Calculations with SevenNet-0 (SevenNet 0.13.0) were run on one candidate after the other to find which of 11 crystals that contain oxygen has an elastic constant C11 of 58.3 GPa, with a tolerance of 10.0 GPa.

For reference, the table below lists the volume per atom of all candidates, taken from earlier calculations.

| candidate | volume per atom (Å³) |
|---|---|
| BaTiO2 (R3m) | 18.537 |
| Sr2ZrIrO6 (P4/mmm) | 13.822 |
| BaCaSn2O6 (P4/mmm) | 14.050 |
| Sr4Bi2O (I4/mmm) | 32.198 |
| Zn3AlGaO6 (R3m) | 11.241 |
| Ba2Hf3PbO9 (P4/mmm) | 14.678 |
| Ce2YO3 (P-3m1) | 15.038 |
| Zn4CdO5 (I-4m2) | 13.245 |
| BaSnO2 (R3m) | 21.888 |
| CsKNClO8 (I-4m2) | 17.032 |
| BSbO4 (I4_1/amd) | 9.419 |

In earlier results for crystals that contain oxygen, a larger volume per atom usually came with a lower elastic constant C11. Candidates were selected with this in mind. First in line is Zn3AlGaO6, yielding 215.7 GPa. As the value is above the target, BaTiO2 is chosen next for its larger volume per atom of 18.537 Å³, and it gives 77.1 GPa. From a straight line through the two most recent results, the target corresponds to a volume per atom of roughly 19.527 Å³. The nearest remaining candidate, BaSnO2 (21.888 Å³), gives 64.1 GPa. Hence this crystal is the one being looked for, and no further candidates need to be examined.